### Finding a crystal with a set density among crystals that contain oxygen

Among 12 crystals that contain oxygen, which reaches a density of 5.222 g/cm³ to within 0.100 g/cm³? Unnamed-code calculations with PBE+U, one candidate at a time, will tell.

The candidates and their known mean atomic mass:

```
candidate         structure  mean atomic mass (u)
ScGaCu2O4             P-3m1                 38.22
Li2ZrWO6               P4/m                 38.49
La2SnPbO6               R-3                 69.97
La2HfPbO6               R-3                 75.95
ZnAlGaO4               Imma                 32.30
HfGeO4              P-42_1m                 52.52
Ba2HfNbO6            P4/mmm                 64.21
PbZrO3     cubic perovskite                 69.28
ZrHfO4              P-42_1m                 55.62
ZrGeO4                 Cmmm                 37.98
Ba2HfTiO6            P4/mmm                 59.70
HfTiO4              P-42_1m                 48.39
```

Guide for the choice: in earlier results for crystals that contain oxygen, the density was mostly higher where the mean atomic mass was higher. The first candidate is Ba2HfNbO6, with a density of 7.379 g/cm³. Too high, so next comes a crystal with a lower mean atomic mass: ZrGeO4, at 37.98 u. It gives 5.503 g/cm³. A straight line through the last two results puts the target at a mean atomic mass of about 34.05 u. Nearest among the rest is ZnAlGaO4 (32.30 u), which gives 5.215 g/cm³. This crystal is the one sought, and the search ends here.